Among 12 crystals with the rock-salt structure, one with a transverse speed of sound of 2.27 km/s within 0.09 km/s is sought. Candidates are calculated one after another using PET-MAD-S 1.6 in UPET 0.3.1.

The table below lists the mean nearest-neighbour distance of each candidate, taken from earlier calculations.

| candidate | mean nearest-neighbour distance (Å) |
|---|---|
| MgTe | 2.977 |
| CaSe | 2.972 |
| NaH | 2.392 |
| AlN | 2.019 |
| LiCl | 2.560 |
| InN | 2.326 |
| LaN | 2.617 |
| LaP | 3.013 |
| LaSe | 3.051 |
| LaBi | 3.328 |
| SnSb | 3.062 |
| GaN | 2.110 |

In earlier work on crystals with the rock-salt structure, crystals with a larger mean nearest-neighbour distance were mostly found to have a lower transverse speed of sound. The search uses this tendency to select candidates.

For the first candidate, LaBi, the calculation gives 1.72 km/s. The value lies below the target. The search therefore moves to SnSb, with a smaller mean nearest-neighbour distance of 3.062 Å, and obtains 2.17 km/s. The last two results, taken on a straight line, point to a mean nearest-neighbour distance of about 3.003 Å. The closest remaining crystal, LaP with 3.013 Å, gives 3.07 km/s. This is too high, so a crystal with a larger mean nearest-neighbour distance is taken next: LaSe, whose mean nearest-neighbour distance is 3.051 Å. It gives 2.28 km/s. With its result inside the tolerance, this crystal is the one sought, and no further candidates are examined.